### Search for a specified formation energy in crystals that contain aluminium

This section identifies which of 11 crystals that contain aluminium reaches a formation energy of -1.155 eV/atom to within 0.050 eV/atom. Each candidate is calculated in turn with PBE in VASP. For each candidate, the mean nearest-neighbour distance from earlier calculations is given below.

| candidate | structure | mean nearest-neighbour distance (Å) |
|---|---|---|
| Y2Al2BN5 | R3m | 1.876 |
| Al5CoPt3Ru | Amm2 | 2.582 |
| AlGa3SbAs3 | R3m | 2.522 |
| Al4Sb3As | P3m1 | 2.615 |
| Al4In3As2P5 | Cm | 2.446 |
| Al5In2 | R-3m | 2.891 |
| ZrTaAl2 | P3m1 | 2.871 |
| CaAl2 | P6/mmm | 2.858 |
| Sc3Al2BN6 | P3m1 | 1.880 |
| YTiAl2O6 | P4/mmm | 1.986 |
| La2AlAg5 | R-3m | 2.927 |

The choice of candidates follows a trend from earlier results for crystals that contain aluminium: a larger mean nearest-neighbour distance mostly comes with a higher formation energy.

CaAl2 is calculated first and gives a formation energy of -0.259 eV/atom. Since the result exceeds the target, the next candidate has a smaller mean nearest-neighbour distance. This is AlGa3SbAs3 (2.522 Å), which gives -0.301 eV/atom. This is above the target, so a crystal with a smaller mean nearest-neighbour distance is next: Sc3Al2BN6, with 1.880 Å. It gives -1.171 eV/atom. With a result matching -1.155 eV/atom, this crystal is the one sought, identified after three runs.